Search over biaxial strain in the (001) plane for a chosen volume per atom of Zr2TiPtSi4 (Pm)

Question: at which biaxial strain in the (001) plane does the volume per atom of Zr2TiPtSi4 (Pm) reach 16.027 Å³, within 0.007 Å³? Answered with PBEsol calculations in GPAW. Calculations can be done at -3, -2, -1 and 0 % only.

At 0 % the calculation gives 16.096 Å³. The last result is too high, and stretching a crystal usually gives it more volume. The next run therefore uses -1 % and gives 16.084 Å³. Right direction, not far enough. Next at -2 %: 16.029 Å³. This meets the target within the tolerance, and no further runs are needed.